Our question is simple to state: what share of Si replaced by Ge brings the heat capacity at 300 K of HfSiS (P4/nmm) to 22.76 J/(K·mol of atoms), to within 0.06 J/(K·mol of atoms)? Calculations with PBEsol in VASP will tell us. Runs are available at 0, 25, 50, 75 and 100 % and at no other settings.

We start at 0 % and get 22.19 J/(K·mol of atoms). The value from the first run, made at the end of the range, is too low. The remaining settings all lie on one side, so 25 % comes next. It yields 22.47 J/(K·mol of atoms). Drawing a straight line through the last two results, we expect the target near 51 %. We run at 50 %, the closest setting we can use, and get 22.73 J/(K·mol of atoms). That result is close enough to 22.76 J/(K·mol of atoms), and we can stop.